The question is which biaxial strain in the (010) plane gives Ba2YGaS5 (Cmc2_1) a band gap of 2.69 eV, with a tolerance of 0.01 eV. Runs with HSE06 in VASP 6.6.1 settle it. We take the crystal structures from relaxations carried out beforehand with PBEsol. Our calculations admit no settings other than -1.5, -1, -0.5 and 0 %.

The search opens with a run at −0.5 %. It yields 2.75 eV.

Too high a value and only one run leave the direction open. A second calculation at 0 % returns 2.69 eV.

With this value inside the tolerance, the search stops. It takes two runs in all.